Using r2SCAN in VASP 6.6.1, we calculate the lattice thermal conductivity at 300 K of 13 crystals that contain calcium one at a time until we find one at 8.4 W/(m K), within 0.4 W/(m K).

The mean atomic mass is already known for each candidate and is listed in the table below.

| candidate | mean atomic mass (u) |
|---|---|
| CaIn2O4 (spinel) | 48 |
| CaAlPO (P6_3mc) | 29 |
| CaMg2AsP (P3m1) | 39 |
| CaAlSbO (P6_3mc) | 51 |
| Sr2CaSe3 (P-3m1) | 75 |
| CaAlBiO (P6_3mc) | 73 |
| CaAlAsO (P6_3mc) | 39 |
| CaHgF4 (P4/nmm) | 53 |
| Ca2MgTe3 (P-3m1) | 81 |
| Ca6GeO8 (Fm-3m) | 29 |
| Sr2CaO3 (P-3m1) | 44 |
| Sr2CaS3 (P-3m1) | 52 |
| CaHgF4 (P4/mmm) | 53 |

For crystals that contain calcium, previous results suggest that the mean atomic mass and the lattice thermal conductivity at 300 K tend to move in opposite directions: a higher mean atomic mass mostly means a lower lattice thermal conductivity at 300 K. The search makes use of this.

The first candidate is CaAlAsO, and its lattice thermal conductivity at 300 K comes out as 9.6 W/(m K).

Since the value is too high, we picked Sr2CaO3, which has a higher mean atomic mass of 44 u. The result is 8.2 W/(m K).

This is within the tolerance, so this crystal is the one sought.